This search finds the pressure that gives AgBiO2 (P4mm) a change in volume per atom of -2.418 %, within 0.300 %. Each run is a PET-OMAD-S calculation in UPET 0.3.1. Only the settings 1.5, 3, 4.5 and 6 GPa can be computed.

The search starts at 4.5 GPa, which gives -6.282 %.
One run cannot show the direction for a value below the target. A run at 6 GPa is added and gives -7.768 %.
Drawing a straight line through the last two points puts the target near 0.6 GPa. At 1.5 GPa, the nearest available setting, the value is -2.340 %.
That result meets the target of -2.418 % within the tolerance. The search stops after three runs.

The runs, in the order performed, are as follows.

| pressure (GPa) | change in volume (%) |
|---|---|
| 4.5 | -6.282 |
| 6 | -7.768 |
| 1.5 | -2.340 |